# Finding a crystal with a set Young's modulus among crystals that contain yttrium

Among 11 crystals that contain yttrium, we looked for a Young's modulus of 73.4 GPa to within 9.0 GPa, calculating one candidate at a time with PET-OMAD-S in UPET.

Each candidate's formation energy had been calculated earlier. These values are given below.

```
candidate     structure  formation energy (eV/atom)
CaYGeH            P-6m2                     −0.5301
YScIn2N4             Cm                     −0.8810
RbYS2              R-3m                     −1.9200
SrYPb6            Fm-3m                     −0.3712
YAl2GaN4          P-42m                     −1.1254
YAlGaN3            C2/m                     −1.0027
YSc3In2N6          Amm2                     −1.2400
YScN2          I4_1/amd                     −1.9281
YScGaAu           P-43m                     −0.7179
Li2YSbTe2Se2       P2/m                     −0.9843
YP            rock salt                     −1.6871
```

Earlier results had shown that, for crystals that contain yttrium, the formation energy and Young's modulus mostly move in opposite directions, a higher formation energy going with a lower Young's modulus. This informed the choice. The first candidate was YScIn2N4, and its Young's modulus came out as 246.2 GPa. Too high. The next candidate, SrYPb6, had a higher formation energy of −0.3712 eV/atom and came out at 45.6 GPa. The last two results, on a straight line, pointed to a formation energy of about −0.4419 eV/atom. Among those left, CaYGeH (−0.5301 eV/atom) was nearest. Its result was 60.0 GPa. Joining the last two results by a straight line gave a formation energy of about −0.6780 eV/atom. We took YScGaAu, the nearest remaining candidate at −0.7179 eV/atom, and got 74.7 GPa. The result was within the tolerance, and the search ended with this crystal.